The goal is a volume per atom of 10.674 Å³ for Al5GaN6 (Cm), within 0.009 Å³, by adjusting the biaxial strain in the (010) plane. The runs below were done with CHGNet 0.3.0 in the chgnet package. Of all the settings one might want, only -1.5, -1, -0.5 and 0 % can actually be computed.

The first run, at 0 %, gives 10.790 Å³. The value so far is too high. Since stretching a crystal usually gives it more volume, the next setting to try is −0.5 %, which gives 10.741 Å³.

A linear estimate based on the last two runs suggests −1.18 %. The closest setting is −1 %, and the calculation there gives 10.693 Å³. The result moved toward the target but did not reach it. A run further along, at −1.5 %, gives 10.647 Å³. The neighbouring settings −1.5 % and −1 % give results on either side of 10.674 Å³, but both miss the tolerance, and there is nothing in between to try. The better of the two is −1 %, with 10.693 Å³. Linear interpolation between them suggests the target would be reached at about −1.21 %.